We wish to determine the biaxial strain in the (001) plane for which NaAu2 (cubic Laves) has a density of 11.484 g/cm³, allowing a tolerance of 0.007 g/cm³. Each trial is a calculation with r2SCAN, carried out in the unnamed code. Runs may be carried out at -1.5, -1, -0.5 and 0 %, and at no other settings.

We begin at -1 %, which yields 11.534 g/cm³. Because stretching a crystal usually lowers its density, a result that is too high tells us on which side of the current setting to look. The next run uses -0.5 % and yields 11.489 g/cm³. This agrees with the target within the tolerance, and the search concludes.